With SevenNet-0 in SevenNet 0.13.0, the transverse speed of sound of 11 crystals of space group Cm is calculated in turn to find one within 0.03 km/s of 2.17 km/s. The candidates and their known mean atomic mass are as follows:

| candidate | mean atomic mass (u) |
|---|---|
| Al4In4P7N | 49.9 |
| Al3GaSe6 | 62.4 |
| Co2CuRu | 70.6 |
| Mg2Zn3CdO6 | 37.8 |
| Al2In3As5 | 77.3 |
| Si2Sn3 | 82.5 |
| Ti4SN4O | 29.6 |
| Al3InSn2O8 | 40.1 |
| Al2In3AsP4 | 59.7 |
| Si2Ge2Sn | 64.0 |
| Ga3InSb2P2 | 78.7 |

The choice is guided by earlier results for crystals of space group Cm: where the mean atomic mass is higher, values of transverse speed of sound are mostly lower.

The search starts with Ti4SN4O: 2.61 km/s. The value is too high, so Al4In4P7N is tried next for its higher mean atomic mass of 49.9 u. It gives 2.74 km/s. The result for Al4In4P7N moved away from the target, against the rule of thumb, so the mean atomic mass is not all that counts. The search goes on. To lower the result, Al2In3As5 is tried, with a higher mean atomic mass of 77.3 u. It gives 2.14 km/s. Being close enough to 2.17 km/s, this crystal ends the search.